Finding the biaxial strain in the (001) plane that gives In2AsP (Cm) a chosen density

For In2AsP (Cm), what biaxial strain in the (001) plane gives a density of 5.09 g/cm³ within 0.01 g/cm³? Calculations with PBEsol, done in VASP, will tell us. The available settings are -0.8, 0, +0.8 and +1.6 %. Any answer therefore has to be one of these values.

Our first calculation is at 0 %. The result is 5.20 g/cm³.

The result so far is too high. Since stretching a crystal usually lowers its density, the next setting should lie on the side that corrects this, so we ran +1.6 %, which gave 5.09 g/cm³.

The value is within the tolerance, which completes the search after two runs.